### A search of crystals of three elements for a given effective electron mass

The task is to find, among 11 crystals of three elements, one with an effective electron mass of 0.385 mₑ, within 0.030 mₑ. Candidates are calculated one by one with TM in VASP 6.6.1. We start from earlier calculations of the band gap. The table gives it for every candidate.

| candidate | structure | band gap (eV) |
|---|---|---|
| B2PN | P-4m2 | 0.38 |
| Al2Se2S | Cm | 1.39 |
| CaSiAs2 | I-42d | 0.75 |
| Li2SnTe3 | Imm2 | 0.62 |
| LiInO2 | R-3m | 2.41 |
| ScAl5N6 | P3m1 | 2.92 |
| LuNbS4 | I4_1/a | 0.75 |
| Si2Bi2O7 | Fd-3m | 2.57 |
| RbCdP | P4/nmm | 0.66 |
| CaReF6 | R-3m | 1.83 |
| LiAlC | half-Heusler | 0.74 |

For crystals of three elements, band gap and effective electron mass mostly rise together in earlier results. A larger band gap thus points to a larger effective electron mass. This rule is limited to crystals of three elements.

First comes ScAl5N6. The calculated effective electron mass is 1.089 mₑ. Too high. Next comes Si2Bi2O7, whose band gap is smaller at 2.57 eV. Its result is 0.371 mₑ. Its result lies within the tolerance of the target value, 0.385 mₑ. This crystal is the one sought.